## Which strain along [110] under uniaxial stress gives MgSe (rock salt) the wanted volume per atom

For MgSe (rock salt), the strain along [110] under uniaxial stress is sought that brings the volume per atom to 20.38 Å³, within 0.03 Å³, using PBEsol calculations in VASP 6.6.1. Calculations are available only at -1.5, 0, +1.5 and +3 %.

Starting at 0 %, the value is 20.21 Å³. The value so far is too low. Since stretching a crystal usually gives it more volume, the next run uses +1.5 %, which gives 20.37 Å³. This matches the target within the tolerance. The search ends here, after two runs.